For Sc2GeTe2Se2 (I-4m2), the share of Sc replaced by Sb is varied until the lattice parameter b comes within 0.020 Å of 8.328 Å, with each setting calculated in CP2K at the PBE level. The available settings are limited to 0, 25, 50, 75 and 100 %, and no runs are possible at other values.

Starting at 0 %, the first result is 8.047 Å. Because the first run was placed at the end of the available range and its value was too low, the search is restricted to the settings on one side. The next run uses 50 %, and 8.201 Å is obtained. From a linear estimate based on the last two results, the target is expected near 91 %. The closest setting that can be used is 100 %, where 8.402 Å is obtained. A linear estimate places the target at about 82 %. Since 75 % is the nearest setting available, the next run is made there, with a result of 8.324 Å. This is within the tolerance around the target of 8.328 Å, and the search is ended after four runs.